The biaxial strain in its plane is sought at which SnSe (single layer) has a minimum direct gap of 1.2 eV within 0.1 eV. Each run is a PBEsol calculation in VASP 6.6.1. Runs can be performed at 0, +1.5, +3 and +6 % and at no other setting.

Starting at 0 % gives 0.7 eV. The first run sat at one end of the settings and fell short of the target. Only one side is left to search, so +3 % comes next, with 0.9 eV. By a straight line through the last two results, the target lies at about +7.5 %. Run at the nearest setting, +6 %: 1.2 eV. This meets the target within the tolerance, and no further runs are needed.

All runs described above, in order of execution:

\begin{tabular}{lr}
\hline
strain (\%) & minimum direct gap (eV) \\
\hline
0 & 0.7 \\
3 & 0.9 \\
6 & 1.2 \\
\hline
\end{tabular}